For TaVO5 (P2_1/m), we want the thickness of a film with (010) faces that gives a mean nearest-neighbour distance of 1.777 Å within 0.001 Å. Calculations with PET-MAD-S 1.6 in UPET 0.3.1 settle this. Only the settings 3.7, 5.6, 7.5 and 9.4 Å are available for runs.

Our first run is at 7.5 Å. It yields 1.762 Å. Too low so far, and with one point the direction is unknown. The run at 5.6 Å gives 1.760 Å. That moved away from the target. We go to the other side instead, to 9.4 Å, and get 1.776 Å. This result is close enough to 1.777 Å, so we stop here.